Let's search 10 crystals that contain zinc for one whose maximum zone-centre phonon frequency without LO shift comes to 323 cm⁻¹, within 10 cm⁻¹, calculating one candidate at a time with PBE in VASP.

Here is the mean nearest-neighbour distance for every candidate, taken from earlier calculations:

```
candidate            mean nearest-neighbour distance (Å)
MgZn2SeS2 (I-4m2)                                 2.4106
Mg3ZnO4 (Pmmm)                                    2.1242
MgZn2CdO4 (R3m)                                   2.0139
Ta2ZnSi (Pmmm)                                    2.7992
ZrZn2 (cubic Laves)                               2.7671
Zn5TeSeS3 (R3m)                                   2.4008
ZnCdSe2 (Pmn2_1)                                  2.5333
ZnHg4Te5 (I-4m2)                                  2.8267
ZnCuO2 (P-6m2)                                    2.0272
ZnHg2SeS2 (P3m1)                                  2.5188
```

Going by earlier results for crystals that contain zinc, those whose mean nearest-neighbour distance is larger mostly have a maximum zone-centre phonon frequency without LO shift that is lower. That steers the next pick.

Our first calculation is for ZnCuO2, which comes to 427 cm⁻¹. The result exceeds the target, and the search turns to a larger mean nearest-neighbour distance. The choice is Mg3ZnO4, at 2.1242 Å, which yields 554 cm⁻¹. So Mg3ZnO4 is a step the wrong way, which tells us there's more to this than the mean nearest-neighbour distance. Since the value is too high, a crystal with a larger mean nearest-neighbour distance is chosen next. This is ZnCdSe2, with 2.5333 Å, and it gives 201 cm⁻¹. A straight line through the last two results puts the target at a mean nearest-neighbour distance of about 2.3919 Å. Of the candidates left, Zn5TeSeS3 is nearest, at 2.4008 Å, and gives 319 cm⁻¹. Here we have it: this crystal is the one we wanted.